Among 14 crystals that contain tantalum, we look for one with a mean nearest-neighbour distance of 2.703 Å, within 0.020 Å. The mean nearest-neighbour distance is calculated with PBEsol in VASP for one candidate after another. Before any calculation, we already know the mean atomic mass of each candidate, as listed below.

| candidate | mean atomic mass (u) |
|---|---|
| TaWSi3Ge (P4mm) | 87 |
| TaCoNi3Ge (P3m1) | 81 |
| KLiTa2Se6 (R3) | 88 |
| TaVRu2O8 (Cmm2) | 47 |
| TaNb4C5 (C2/m) | 61 |
| TaNb2V3C6 (P-6) | 49 |
| TaNb2P3 (Amm2) | 77 |
| TaAlCo5Ru (Pmm2) | 75 |
| Ta2CoMo (Heusler) | 129 |
| Ti2TaGe6 (C222) | 79 |
| TiTa3Nb2C3 (Cm) | 90 |
| Sr2TaInO6 (P4/mmm) | 57 |
| TaVN (P4/nmm) | 82 |
| TiTaCo6 (P4/mmm) | 73 |

We let earlier results for crystals that contain tantalum guide the choice. In those, a higher mean atomic mass mostly came with a larger mean nearest-neighbour distance. The first candidate is TaVRu2O8, and its mean nearest-neighbour distance comes out as 1.922 Å. Since we are below the target, we choose a crystal with a higher mean atomic mass. Ta2CoMo, at 129 u, gives 2.702 Å. This is the crystal we were looking for, and the search ends here after two runs.